Which of 10 crystals that contain niobium has a density of states near the Fermi level of 0.30 states/eV per atom, within 0.02 states/eV per atom? The density of states near the Fermi level is calculated with LDA in the unnamed plane-wave code, one candidate at a time.

Values of volume per atom for the candidates are known from earlier calculations and are given in the following table.

| candidate | volume per atom (Å³) |
|---|---|
| Nb3Co2NiSi3 (P3m1) | 14.44 |
| NbReS4 (P-6m2) | 17.32 |
| Nb8Cr (I4/mmm) | 16.45 |
| SrSc2NbO6 (R32) | 12.07 |
| NbWCN (Cm) | 10.33 |
| NbO2 (rutile) | 11.42 |
| HfTiNbN3 (P3m1) | 10.21 |
| NbSiC2 (P6_3mc) | 11.92 |
| BaSrNb2O6 (Fm-3m) | 12.94 |
| Hf3Nb3C4 (P3m1) | 13.62 |

Previous results show that, for crystals that contain niobium, the volumes per atom and densities of states near the Fermi level mostly rise together: a larger volume per atom goes with a higher density of states near the Fermi level. The choice was made accordingly.

For Hf3Nb3C4, taken first, the density of states near the Fermi level is found to be 0.57 states/eV per atom.

Since the result is too high, NbWCN follows, its volume per atom being smaller at 10.33 Å³. It gives 0.13 states/eV per atom.

The target corresponds, by a straight line through the two latest results, to a volume per atom of about 11.60 Å³. NbO2 is closest at 11.42 Å³. It gives 0.49 states/eV per atom.

End of search, target 0.30 states/eV per atom. The volume per atom of the wanted crystal is placed between 10.33 Å³ and 11.42 Å³ by the results so far and by the guiding rule. None of the remaining candidates has a volume per atom in this interval. Of the crystals computed, NbWCN came closest, with 0.13 states/eV per atom.